Target: a transverse speed of sound of 1.9 km/s, within 0.1 km/s. Candidates: 11 crystals that contain germanium. Each is calculated in turn with PET-MAD-S 1.6 in UPET 0.3.1.

For each candidate, the mean nearest-neighbour distance was calculated earlier. The table below collects these values.

| candidate | mean nearest-neighbour distance (Å) |
|---|---|
| ZrSi3Ge4 (Cm) | 2.44 |
| GeSn2S3 (P-3m1) | 2.83 |
| SiGeC6 (P-4m2) | 1.70 |
| GeSn6C5 (R3) | 2.23 |
| Ge5Te4S (Cm) | 2.72 |
| Ge3N4 (I-43d) | 1.84 |
| GeSn2N4 (P2_1/m) | 1.92 |
| SrMoGeO6 (P312) | 1.97 |
| SiGe5N8 (R-3m) | 1.90 |
| CdCu2GeS4 (P1) | 2.29 |
| Ru2SiGe (P2_1) | 2.40 |

Guide for the search: earlier results for crystals that contain germanium. In these, the transverse speed of sound is mostly lower where the mean nearest-neighbour distance is larger. The first candidate is ZrSi3Ge4. Its transverse speed of sound comes out as 3.1 km/s. The value lies above the target. So the next candidate should have a larger mean nearest-neighbour distance. Ge5Te4S is chosen, at 2.72 Å. Its result is 1.9 km/s. The tolerance is met. This crystal is the result of the search.